**Which of the films with (010) faces that contain oxygen has the wanted ionisation energy**

Find which of 12 films with (010) faces that contain oxygen has an ionisation energy within 0.09 eV of 7.24 eV. Each candidate is calculated in turn, using PBE in CP2K 2026.2.

For reference, earlier calculations provide the mean nearest-neighbour distance of every candidate:

```json
[
  {"candidate": "Sr2ZnWO6(010)", "crystal structure": "P2_1/c", "film": "11.2 Å", "mean nearest-neighbour distance (Å)": 2.0071},
  {"candidate": "CaTi2O5(010)", "crystal structure": "Pmmn", "film": "11.8 Å", "mean nearest-neighbour distance (Å)": 1.8900},
  {"candidate": "TiO2(010)", "crystal structure": "Pnma", "film": "3.7 Å", "mean nearest-neighbour distance (Å)": 1.8267},
  {"candidate": "ZrHfTi2O8(010)", "crystal structure": "Imm2", "film": "10.1 Å", "mean nearest-neighbour distance (Å)": 1.9198},
  {"candidate": "PbCO3(010)", "crystal structure": "Pnma", "film": "7.9 Å", "mean nearest-neighbour distance (Å)": 1.5368},
  {"candidate": "SnSiO4(010)", "crystal structure": "Cmmm", "film": "12.9 Å", "mean nearest-neighbour distance (Å)": 1.8686},
  {"candidate": "ZrHfO4(010)", "crystal structure": "–", "film": "7 Å, O at the surface", "mean nearest-neighbour distance (Å)": 2.0163},
  {"candidate": "YNbO4(010)", "crystal structure": "P2/c", "film": "10.8 Å", "mean nearest-neighbour distance (Å)": 1.9474},
  {"candidate": "SiGeO4(010)", "crystal structure": "Cmmm", "film": "15.3 Å", "mean nearest-neighbour distance (Å)": 1.8197},
  {"candidate": "Cd2SnO4(010)", "crystal structure": "–", "film": "10 Å, Cd at the surface", "mean nearest-neighbour distance (Å)": 2.1359},
  {"candidate": "TaNO(010)", "crystal structure": "P2_1/c", "film": "10.1 Å", "mean nearest-neighbour distance (Å)": 1.9777},
  {"candidate": "Ta2O5(010)", "crystal structure": "Pmmn", "film": "19.5 Å", "mean nearest-neighbour distance (Å)": 1.8988}
]
```

In earlier results for films with (010) faces that contain oxygen, the mean nearest-neighbour distance and ionisation energy mostly move in opposite directions, a larger mean nearest-neighbour distance going with a lower ionisation energy. This shapes the choice.

Starting with YNbO4(010), the calculated ionisation energy is 7.11 eV. Too low, so ZrHfTi2O8(010) is tried next, with its smaller mean nearest-neighbour distance of 1.9198 Å. Result: 7.18 eV. We have found the crystal matching 7.24 eV, after two runs.